### Solution sheet: surface energy of films that contain cadmium

We look for a crystal with a surface energy of 0.73 J/m², allowing 0.02 J/m². There are 13 candidates, all films that contain cadmium. The calculations use LDA in Quantum ESPRESSO 7.5, one candidate at a time. Earlier calculations give the mean nearest-neighbour distance of each candidate. The table lists them.

```
candidate,crystal structure,film,mean nearest-neighbour distance (Å)
MnCdTe2(11-20),P-3m1,6.1 Å,2.675
Cd2SeS(100),Pmn2_1,6.2 Å,2.478
ZnCd2Te2S(010),Imm2,8.6 Å,2.539
CdSnO3(0001),R-3,19.7 Å,2.069
SrMgScCd(110),P4mm,5.2 Å,2.923
ZnCdO2(11-20),R3m,6.6 Å,1.932
CdHgSeS(11-20),R3m,8.4 Å,2.491
ZnCdSe2(11-20),R3m,4.1 Å,2.395
CdTe(110),zinc blende,9.1 Å,2.741
Cd2TeSe(11-20),P3m1,6.6 Å,2.610
Mg2CdO3(10-10),P-3m1,10.6 Å,2.012
MgZn3CdS5(11-20),R3m,7.7 Å,2.280
Cd5Te4S(11-20),R3m,8.9 Å,2.657
```

We choose by mean nearest-neighbour distance. For films that contain cadmium, a larger mean nearest-neighbour distance has mostly gone with a lower surface energy. Start with ZnCdSe2(11-20). The result is 0.38 J/m². That is too low. So a crystal with a smaller mean nearest-neighbour distance is next: MgZn3CdS5(11-20), with 2.280 Å. It gives 0.57 J/m². From the last two results, a straight line points to a mean nearest-neighbour distance near 2.183 Å. CdSnO3(0001) is nearest among the rest, at 2.069 Å. It gives 0.74 J/m². The result for CdSnO3(0001) is 0.74 J/m². This meets the target of 0.73 J/m². The search took three runs.